For Mg3ZnO4 (P4/mmm), we look for the pressure that gives a minimum direct gap of 4.13 eV (within 0.08 eV). Calculations with WC in FLEUR MaX-R8.1 will tell us. The crystal structures were relaxed beforehand, with PBEsol. Keep in mind that we cannot pick any setting we like. Runs exist for 0, 5, 10 and 20 GPa and nothing else.

Run one, at 0 GPa, gives 3.52 eV. The first run sat at the edge of the available settings. Its result was too low, so every remaining candidate lies on one side. We try 10 GPa and get 3.98 eV. The value improved but has not reached the target. We push on to 20 GPa. This gives 4.38 eV. Neither 10 GPa nor 20 GPa works. They are neighbouring settings, and the target of 4.13 eV lies between their results, but outside the tolerance of each. The best we can offer is 10 GPa, with 3.98 eV. A straight line between the two points crosses the target at about 13.7 GPa.